## Search over biaxial strain in the (0001) plane for a target mean nearest-neighbour distance in MoS2 (R3m)

The task is to find the biaxial strain in the (0001) plane at which the mean nearest-neighbour distance of MoS2 (R3m) reaches 2.409 Å, within 0.001 Å, using PET-MAD-S 1.6+D3(BJ) calculations in UPET 0.3.1. Runs are possible at -1, -0.5, 0, +0.5 and +1 % only, so the answer has to be one of these settings.

The search begins at 0 %, with a result of 2.404 Å.

It is known that stretching a crystal usually moves its atoms apart. With the current value too low, this points to +0.5 %, and the result there is 2.409 Å.

With this value inside the tolerance, the search stops after two runs.